The question is which of 12 crystals of four elements has a density of 8.70 g/cm³, to within 0.30 g/cm³. We answer it with r2SCAN calculations in VASP 6.6.1, one candidate at a time.

The following table gives the mean atomic mass of each candidate, available before the search.

```
candidate,structure,mean atomic mass (u)
Pb6Te2SeS3,C2/m,139.5
HfTi6TaSi8,Pmm2,54.5
Ca3Hf3Cd2C2,P-4m2,90.5
TaAlAgRu,F-43m,104.2
Al2CuPtRu2,P4/mmm,85.8
GaAgTeSe,Cm,96.0
CoNi2W2Si4,P3m1,72.9
Mg3HgSe2S2,Cm,61.9
Sc3Al2GaN6,Amm2,28.5
CdAg2SnS4,I-42m,71.9
Ag2WSnO6,R-3,61.4
AlBSbP,P3m1,47.6
```

For crystals of four elements, earlier results link a higher mean atomic mass to a higher density in most cases, which directs the search. We start with AlBSbP, whose density comes out at 4.05 g/cm³. This is too low, so we turn to a crystal with a higher mean atomic mass: TaAlAgRu, with 104.2 u, gives 11.01 g/cm³. The last two results place the target at a mean atomic mass of about 85.4 u on a straight line. Nearest among the remaining crystals is Al2CuPtRu2 (85.8 u), which gave 10.63 g/cm³. Since the result is too high, the next candidate has a lower mean atomic mass. For Mg3HgSe2S2 (61.9 u), we obtain 4.09 g/cm³. The straight line through the last two results meets the target at a mean atomic mass of about 78.7 u, so CoNi2W2Si4, with 72.9 u, comes next. It gives 8.72 g/cm³. This crystal therefore matches the target of 8.70 g/cm³, and the search stops after five runs.